Among 9 crystals that contain zirconium, which has a longitudinal speed of sound of 6.4 km/s? We accept a deviation of 0.1 km/s. The longitudinal speed of sound comes from MACE-MPA-0 calculations in MACE, one candidate at a time.

Each candidate's mean nearest-neighbour distance, taken from earlier calculations:

<table>
<tr><th>candidate</th><th>mean nearest-neighbour distance (Å)</th></tr>
<tr><td>ZrTaB2 (P4/mmm)</td><td>2.375</td></tr>
<tr><td>ZrHfO4 (I-4m2)</td><td>2.089</td></tr>
<tr><td>Zr3GeSn2 (Cm)</td><td>2.812</td></tr>
<tr><td>Zr2SiN3 (P-3m1)</td><td>2.142</td></tr>
<tr><td>Zr2GaBiTe2 (P-4m2)</td><td>2.963</td></tr>
<tr><td>ZrHfNbN3 (I4mm)</td><td>2.227</td></tr>
<tr><td>ZrVN2 (P4/mmm)</td><td>2.202</td></tr>
<tr><td>Sr2ZrHfP4 (P-1)</td><td>2.748</td></tr>
<tr><td>Zr5CN4 (I4/m)</td><td>2.293</td></tr>
</table>

Earlier results on crystals that contain zirconium show mean nearest-neighbour distance and longitudinal speed of sound moving in opposite directions in most cases. So a larger mean nearest-neighbour distance points to a lower longitudinal speed of sound.

First comes Zr3GeSn2, with a result of 4.4 km/s. That is too low. So we take a crystal with a smaller mean nearest-neighbour distance: Zr5CN4, at 2.293 Å. It gives 7.9 km/s. That is too high. So we take a crystal with a larger mean nearest-neighbour distance: Sr2ZrHfP4, at 2.748 Å. It gives 5.3 km/s. Since the value is too low, the next candidate has a smaller mean nearest-neighbour distance. That is ZrTaB2, with 2.375 Å. Its result is 6.6 km/s. No crystal was found. Judging by the results and the search rule, the wanted mean nearest-neighbour distance lies between 2.375 Å and 2.748 Å. Every untried candidate falls outside this window. The nearest value came from ZrTaB2, with 6.6 km/s.